At which biaxial strain in the (001) plane does the in-plane stress of Mg5ZnO6 (C2/m) reach -6.4 GPa, within 0.6 GPa? Calculations with SevenNet-0 in SevenNet 0.13.0 answer this. The accessible settings are limited to -2, -1, +1 and +2 %.

At +1 %, the first result is 3.0 GPa. With the value too high and given that more stretching needs more tensile stress, the next run uses -2 %. It gives -6.5 GPa. This meets the target within the tolerance, and no further runs are needed.